# Finding the biaxial strain in the (001) plane at which SnO2 (rutile) reaches a target band gap

Calculations with HSE06@PBE in GPAW are used to find the biaxial strain in the (001) plane at which the band gap of SnO2 (rutile) equals 2.530 eV within 0.010 eV. The calculations start from structures already relaxed with PBEsol. Runs are restricted to 0, +0.75, +1.5 and +2.25 %, and the search is confined to these settings.

A first run at +1.5 % yields 2.598 eV.
That is too high, and one run does not show which way to go, so a second run follows at 0 %. It gives 2.752 eV.
The last two runs, joined by a straight line, point to about +2.16 %. At +2.25 %, the nearest available setting, the result is 2.528 eV.
At +2.25 %, the value of 2.528 eV meets the target of 2.530 eV, after three runs in all.